# Strain along [110] under uniaxial stress required for a target density in MgS (rock salt)

The aim is to find the strain along [110] under uniaxial stress at which MgS (rock salt) has a density of 2.601 g/cm³, to within 0.005 g/cm³. Calculations were performed with PBE using SIESTA 5.4.2. Calculations are available only at the following settings: -3, -1.5, 0, +1.5 and +3 %.

At 0 %, the initial calculation yields 2.581 g/cm³. As stretching a crystal usually lowers its density, and the value obtained so far was too low, the search continued with -1.5 %. The result was 2.604 g/cm³. This is within the tolerance, and the search ends here.